The task is to identify, among 13 point defects in crystals that contain selenium, a crystal whose maximum gap near the Fermi level equals 0.58 eV within 0.04 eV. Calculations are performed with PBEsol in Quantum ESPRESSO for one candidate at a time.

The table below gives, for each candidate, the change in volume per atom obtained in earlier calculations.

```
candidate   crystal structure                      defect  change in volume (%)
MgZnCd2Se4               Amm2  Al-doped, cell of 32 atoms                   0.4
ScInSe3              P6_3/mmc                    16.7% Cl                  −2.0
Pb4SeS3                  R-3m                      25% Au                  −8.1
Cd3Te2Se                I-4m2                      20% Cl                   1.0
RbLiSe                 P4/nmm  Cd-doped, cell of 24 atoms                   4.2
Pb5Te4Se                 R-3m                    6.67% Al                  −1.9
Cd5Te4Se                  R3m  Mn-doped, cell of 30 atoms                  −1.0
Cd2SeS                   P3m1  Te-doped, cell of 36 atoms                   1.2
VTl3Se4                 I-43m                       25% P                  −7.4
Zn2Cd2SeS3               P3m1  Li-doped, cell of 32 atoms                  −0.4
Zn3Cd3SeS5               P3m1  Br-doped, cell of 36 atoms                   2.0
Zn3SeS2                  P3m1  Cd-doped, cell of 36 atoms                   1.4
Zn2HgTe2Se              I-4m2  Li-doped, cell of 30 atoms                  −1.9
```

The choice of candidate follows a trend seen in earlier results for point defects in crystals that contain selenium: where the change in volume per atom is larger, the maximum gap near the Fermi level is mostly larger as well.

1. The search starts with Cd-doped Zn3SeS2, whose maximum gap near the Fermi level is calculated to be 1.32 eV.
2. Since the result lies above the target, we turn to a crystal with a smaller change in volume per atom, namely ScInSe3 with 16.7% Cl at −2.0 %. It gives 0.59 eV.

This crystal thus meets the target within the tolerance, which concludes the search after two runs.